We set out to find which of 9 films with (001) faces that contain copper has a maximum atomic spin moment of 0.676 μB, within 0.100 μB, calculating the maximum atomic spin moment with PBE in VASP 6.6.1 for one candidate at a time. As a starting point, the mean nearest-neighbour distance of each candidate, obtained in earlier calculations, is given in the table below.

```
candidate      crystal structure                     film  mean nearest-neighbour distance (Å)
FeNiCu3(001)                   –  11 Å, Fe at the surface                                2.470
Co3Cu2(001)                 Immm                    6.3 Å                                2.457
FeNiCuO3(001)                  –  13 Å, Cu at the surface                                2.057
Fe3Cu2(001)                    –   9 Å, Cu at the surface                                2.460
ZrTiCu2(001)                   –  12 Å, Zr at the surface                                2.626
CoCu2(001)                I4/mmm                   22.5 Å                                2.493
Ni2Cu3(001)                 Immm                   12.7 Å                                2.464
Co2Cu(001)                  C2/m                   11.3 Å                                2.425
AlCo2Cu2(001)             I4/mmm                   14.6 Å                                2.459
```

Since earlier work on films with (001) faces that contain copper found that a larger mean nearest-neighbour distance usually accompanies a smaller maximum atomic spin moment, the candidates were chosen with this in mind. We began with Co3Cu2(001) and obtained a maximum atomic spin moment of 1.722 μB. Since the value lay above the target, the next candidate was CoCu2(001), which has a larger mean nearest-neighbour distance of 2.493 Å, and its calculation returned 1.647 μB. The result was too high. We therefore chose a candidate with a larger mean nearest-neighbour distance, ZrTiCu2(001) with 2.626 Å, and obtained 0.276 μB. No crystal matching the target of 0.676 μB was found. According to the rule that steered the search and the values computed so far, the wanted crystal would have a mean nearest-neighbour distance somewhere between 2.493 Å and 2.626 Å, and the untried candidates all lie outside this window. The result closest to it was ZrTiCu2(001)'s, at 0.276 μB, after three runs in all.